## Finding the biaxial strain in the (11-20) plane at which MoSn3S8 (R-3m) reaches a target mean nearest-neighbour distance

This search varies the biaxial strain in the (11-20) plane for MoSn3S8 (R-3m) until its mean nearest-neighbour distance comes within 0.001 Å of 2.512 Å. Each run uses MACE-MPA-0 in MACE. Runs are possible only at -3.6, -2.4, -1.2 and 0 %.

At 0 %, the first result is 2.521 Å. Because stretching a crystal usually moves its atoms apart, a value that is too high calls for a step toward −1.2 %. That run yields 2.512 Å. The result is close enough to the target of 2.512 Å. The search stops here.